We look among 9 crystals that contain potassium for one whose band gap equals 2.962 eV to within 0.100 eV. Each candidate in turn receives a PBEsol calculation in CP2K.

The table below lists the formation energy for every candidate, taken from earlier calculations.

| candidate | formation energy (eV/atom) |
|---|---|
| KNaF2 (R-3m) | -2.6933 |
| KLiBi2O6 (R32) | -1.0706 |
| KInSe2 (I-42d) | -0.8342 |
| K3SbO3 (I-43m) | -1.4613 |
| KYCd2Cl8 (Cm) | -1.5839 |
| K3Bi (Fm-3m) | -0.3717 |
| KNaTaNbO6 (F-43m) | -2.6787 |
| KVSeO (Pmm2) | -1.2579 |
| KSbP2 (Fd-3m) | 0.6724 |

The choice of the next candidate follows a trend seen in earlier results for crystals that contain potassium: a higher formation energy mostly comes with a smaller band gap.

The first candidate is KNaF2, and its band gap comes out as 6.115 eV. The value lies above the target. We therefore choose KLiBi2O6, with a higher formation energy of -1.0706 eV/atom, and obtain 0.228 eV. A straight line through the last two results puts the target at a formation energy of about -1.8242 eV/atom. Among the remaining candidates, KYCd2Cl8 comes nearest (-1.5839 eV/atom), and it gives 2.978 eV. With this crystal the search reaches its goal. It takes three runs in all.